The search covers 10 films with (11-20) faces for a surface energy of 1.7 J/m², within 0.1 J/m². Each candidate is run separately with r2SCAN in VASP. Earlier calculations already provide the mean nearest-neighbour distances of the candidates, shown here:

| candidate | crystal structure | film | mean nearest-neighbour distance (Å) |
|---|---|---|---|
| GaHgSbTe(11-20) | R3m | 4.4 Å | 2.6429 |
| NaS(11-20) | P6_3/mmc | 4.5 Å | 2.4195 |
| TiNbC2(11-20) | R-3m | 4.6 Å | 2.1461 |
| AlGa3InP5(11-20) | R3m | 3.9 Å | 2.3031 |
| MgBeSe2(11-20) | P3m1 | 11.6 Å | 2.2906 |
| Ga2In3As3P2(11-20) | R3m | 8.3 Å | 2.4741 |
| ZnCdTe2(11-20) | P3m1 | 6.6 Å | 2.6532 |
| AlGaAsP(11-20) | P3m1 | 7.9 Å | 2.3582 |
| LuYO3(11-20) | P3m1 | 5.5 Å | 2.1302 |
| GaInAsN(11-20) | P3m1 | 7.5 Å | 2.0732 |

For films with (11-20) faces, earlier results suggest that the surface energy is mostly lower where the mean nearest-neighbour distance is larger, so the choice follows the mean nearest-neighbour distance. First candidate: MgBeSe2(11-20), with a surface energy of 0.3 J/m². To go up, the next choice is LuYO3(11-20), whose mean nearest-neighbour distance of 2.1302 Å is smaller. It gives 1.7 J/m². The result meets the target of 1.7 J/m², which ends the search with this crystal.